Tuning the mean nearest-neighbour distance of Sr2MgWO6 (I4/m) through the biaxial strain in the (001) plane

The aim here is to find the biaxial strain in the (001) plane at which Sr2MgWO6 (I4/m) has a mean nearest-neighbour distance of 2.1020 Å, to within 0.0003 Å, using PET-OMat-S in UPET. We can run calculations at -1, 0, +1 and +2 %, and at no other settings.

At 0 %, the starting point, the result is 2.1003 Å. It is well established that stretching a crystal usually moves its atoms apart. With the current value too low, the sensible next choice is +2 %, and it yields 2.1018 Å. The result falls within the tolerance, which completes the search in two runs.